Which of 15 crystals of space group Imm2 has a transverse speed of sound of 2.407 km/s, within 0.100 km/s? The transverse speed of sound is calculated with PBEsol in VASP, one candidate at a time.

The candidates and their known mean atomic masses:

| candidate | mean atomic mass (u) |
|---|---|
| Na3PN2O6 | 19 |
| Al3PN2 | 23 |
| Cd2HgSeS2 | 95 |
| AlIn2As2P | 73 |
| Cd3TeSeS | 96 |
| B3Sb2As | 58 |
| Ga2In3As5 | 86 |
| Zn3TeSeS | 72 |
| Al5SbAs2P2 | 47 |
| Na2LiN3O6 | 16 |
| Si3GeSn2 | 66 |
| In3Sb2As | 110 |
| Hg3TeSeS | 140 |
| MgZn2Se3 | 65 |
| AuSi2P3 | 58 |

Among crystals of space group Imm2, a higher mean atomic mass has mostly gone with a lower transverse speed of sound in earlier results. The search uses this as a guide.

1. The first candidate is B3Sb2As. Its transverse speed of sound comes out as 4.037 km/s.
2. This is too high, so the next candidate has a higher mean atomic mass: In3Sb2As, with 110 u. It gives 1.983 km/s.
3. Linear estimate from the last two results: a mean atomic mass of about 99 u. The closest remaining candidate is Cd3TeSeS, at 96 u. Result: 1.653 km/s.
4. The result for Cd3TeSeS moved away from the target, against the rule of thumb. The mean atomic mass alone does not decide the outcome. The search continues. Since the value is below the target, the search moves to a lower mean atomic mass. Zn3TeSeS, at 72 u, yields 2.327 km/s.

This crystal is the one sought, and the search stops after four runs.